Selecting one of the crystals that contain aluminium by its transverse speed of sound

The problem is to find which of 14 crystals that contain aluminium has a transverse speed of sound of 2.26 km/s, within 0.10 km/s. The transverse speed of sound is calculated with PET-OMat-S+D3(BJ) in UPET, for one candidate at a time. The table below gives the mean atomic mass of every candidate, which is known beforehand.

| candidate | structure | mean atomic mass (u) |
|---|---|---|
| Sc6AlInN8 | Pm | 32.7 |
| Al5B2P7 | Imm2 | 26.7 |
| Al5Ga3Sb8 | Cm | 82.4 |
| AlGaInSbAs2 | Pm | 80.5 |
| Al3In3Bi3As2P | Cm | 102.8 |
| AlGa4In2N7 | Imm2 | 45.3 |
| Al3SbAs2 | C222 | 58.8 |
| AlGa7As6P2 | R3 | 64.2 |
| Al2In2SbAsP2 | Pm | 67.8 |
| GaAlSb2 | R3m | 85.1 |
| ScAl5N6 | C2/m | 22.0 |
| AlGaInSb2As | Pm | 88.3 |
| ZnAlGaSe4 | I-4 | 68.3 |
| Al2PBrCl2 | P2/m | 39.3 |

Among crystals that contain aluminium, a higher mean atomic mass has mostly gone together with a lower transverse speed of sound in earlier results. We use this tendency to choose among the candidates.

For Sc6AlInN8, the first candidate, the transverse speed of sound is found to be 5.34 km/s.

Too high a value calls for a higher mean atomic mass. The next candidate is GaAlSb2, at 85.1 u, and it yields 2.45 km/s.

Joining the last two results by a straight line, we expect the target at a mean atomic mass of roughly 88.5 u. Among the candidates left, AlGaInSb2As (88.3 u) is nearest, and its result is 2.27 km/s.

The result matches the target of 2.26 km/s within the tolerance, so this is the crystal we were looking for.